**Which strain along [0001] under uniaxial stress gives ZrHfTiN3 (P3m1) the transverse strain we want?**

For ZrHfTiN3 (P3m1), which strain along [0001] under uniaxial stress gives a transverse strain of -0.6 %, within 0.1 %? I find out by running PET-MAD-S 1.6 calculations in UPET 0.3.1. You can choose among -2, -1, +1 and +2 %, since these are the settings at which runs can be done.

My first run, at +1 %, gives -0.3 %.

The current result is too high. I use the fact that a crystal that is stretched in one direction usually shrinks across it to choose the side, and run +2 %. The result is -0.6 %. That is close enough to -0.6 %, and the search ends.